The aim here is to find the pressure at which Si2N2O (Cmc2_1) attains a lattice parameter a of 8.62 Å, to within 0.02 Å. The answer comes from calculations with PET-OMAD-S, run in UPET. Within this study, a crystal can be computed at 0, 4, 8 and 12 GPa only.

At 0 GPa, the starting point, the calculation returns 8.92 Å. It is well established that pressure usually shortens the lattice parameters. As the current result was too high, the setting 8 GPa was the sensible next choice, and it returned 8.72 Å.

A linear estimate from the two most recent results points to roughly 12.0 GPa. The closest setting that can be used is 12 GPa, and it yields 8.62 Å. That is close enough to the target of 8.62 Å, so the search stops after three runs.